Finding the biaxial strain in the (001) plane that gives WMoSi2Ge2 (Cm) a set strain normal to the plane

The strain normal to the plane of WMoSi2Ge2 (Cm) depends on the biaxial strain in the (001) plane. We look for the setting that gives 0.7 %, within 0.1 %. Each run uses PET-OMat-S in UPET. Our data set gives results at -2, -1, +1 and +2 % only.

We start at -1 %. The result is 0.4 %. Here a crystal that is stretched in a plane usually gets thinner across it. Our result is too low, so -2 % is the sensible next step. It yields 0.7 %. That is close enough to 0.7 %, and we stop here after two runs.